**Search over share of Ag replaced by Cu for a chosen lattice parameter a of CdAg2I4 (I-42m)**

This section searches for the share of Ag replaced by Cu at which CdAg2I4 (I-42m) has a lattice parameter a of 8.7427 Å, within 0.0300 Å. The runs use HSE06 in VASP. At present, the runs are limited to 0, 25, 50, 75 and 100 %.

The search opens with a run at 0 %, which gives 9.3517 Å. A first run at the edge of the range gave a value that was too high. Because settings remain on one side only, 25 % is tried next. It gives 9.1846 Å. Drawing a straight line through the last two results puts the target near 91 %. The closest setting on offer, 100 %, gives 8.7544 Å. This is within the tolerance, so the search ends here.